The target is an elastic constant C33 of 268.8 GPa, within 10.0 GPa. The candidates are 10 crystals that contain molybdenum. They are calculated one after the other with PET-OMat-S in UPET.

Below are the candidates with their formation energy, taken from earlier calculations.

| candidate | formation energy (eV/atom) |
|---|---|
| CrWMo2N4 (P-3m1) | -0.44 |
| RuMoSi3Ge (P4mm) | -0.26 |
| NbMo3 (P4/mmm) | -0.07 |
| ZrHfTi2Mo8 (P3m1) | -0.05 |
| TiAl4Ag2Mo (P4/mmm) | -0.01 |
| Zr2MoN3 (P-3m1) | -1.27 |
| NbMoN (P3m1) | -0.47 |
| ZrHfMo4N6 (P3m1) | -0.74 |
| Cr2WMoN2 (P4mm) | -0.24 |
| CrMoB4 (P-6m2) | -0.41 |

For crystals that contain molybdenum, formation energy and elastic constant C33 mostly move in opposite directions in earlier results. A higher formation energy thus points to a lower elastic constant C33. This rule is limited to crystals that contain molybdenum.

1. The search begins with ZrHfMo4N6. The result is 637.0 GPa.
2. This is too high. The next candidate should have a higher formation energy. TiAl4Ag2Mo, at -0.01 eV/atom, gives 136.3 GPa.
3. A linear estimate from the last two results points to a formation energy of about -0.20 eV/atom. The closest candidate left is Cr2WMoN2, with -0.24 eV/atom. Its result is 533.1 GPa.
4. By a linear estimate, the target corresponds to a formation energy of about -0.09 eV/atom. Among those left, NbMo3 (-0.07 eV/atom) is closest. The calculation gives 400.0 GPa.
5. Above target. We move to a higher formation energy and calculate ZrHfTi2Mo8, at -0.05 eV/atom. This gives 265.4 GPa.

This is within the tolerance. The search is complete.